Out of 12 crystals that contain hafnium, which has a minimum direct gap of 6.49 eV, within 0.20 eV? I computed candidates one after another with HSE06@PBE in GPAW 26.7.0. All structures had been relaxed with PBE before these runs.

For all candidates the mean atomic mass is known already:

```
candidate	mean atomic mass (u)
BaHfO2F2 (R3m)	64.3
Li2HfF6 (P-31m)	34.0
HfGeSn2O8 (Cm)	51.4
KHf2BiO6 (Amm2)	70.1
SrHf2SnO6 (Amm2)	65.9
MgHfO3 (Cmce)	50.2
Hf3N4 (Fd-3m)	84.5
HfSiO4 (R-3m)	45.1
Hf5SiN8 (F-43m)	73.8
HfSn2Pb3O9 (P4/mmm)	78.8
ZrHf3S8 (Pmm2)	73.6
MgHfO3 (cubic perovskite)	50.2
```

Going by past results for crystals that contain hafnium, those with a higher mean atomic mass mostly show a smaller minimum direct gap, and the candidate is chosen accordingly.

I started with MgHfO3 (cubic perovskite). Its minimum direct gap comes out as 2.68 eV.

As the value fell short of the target, Li2HfF6, whose mean atomic mass is lower at 34.0 u, was calculated next and gave 10.13 eV.

A straight line through the last two results puts the target at a mean atomic mass of about 41.9 u. Closest among those left is HfSiO4 (45.1 u), which gives 6.36 eV.

It matches 6.49 eV, which ends the search after three runs.